**Target uniaxial stress for ScAlInN3 (P3m1): search over strain along [0001] under uniaxial stress**

Using SevenNet with SevenNet-l3i5, we vary the strain along [0001] under uniaxial stress for ScAlInN3 (P3m1) until its uniaxial stress comes to −2.604 GPa, within 0.300 GPa. The available runs cover -2.4, -1.2, +1.2 and +2.4 % and no other settings.

At +2.4 %, the first result is 3.413 GPa. The current result is too high, and more stretching needs more tensile stress. The search accordingly continues with −1.2 % and obtains −1.390 GPa.

Drawing a straight line through the last two points gives about −2.1 %. The nearest setting we can use, −2.4 %, yields −2.607 GPa. The result is close enough to −2.604 GPa, and no further runs are needed.